On the biaxial strain in the (010) plane at which Ca4GeN4 (P2_1/c) attains a set volume per atom

Target: a volume per atom of 14.7 Å³ for Ca4GeN4 (P2_1/c), within 0.1 Å³, reached by adjusting the biaxial strain in the (010) plane. Each run is a PBEsol calculation in the unnamed plane-wave code. No settings other than -3, -1.5, 0, +1.5 and +3 % are available for runs.

At 0 %, the first result is 15.1 Å³.
The value so far is too high. Since stretching a crystal usually gives it more volume, -1.5 % was run next. It gave 14.8 Å³.
The target of 14.7 Å³ is met within the tolerance. The search is complete after two runs.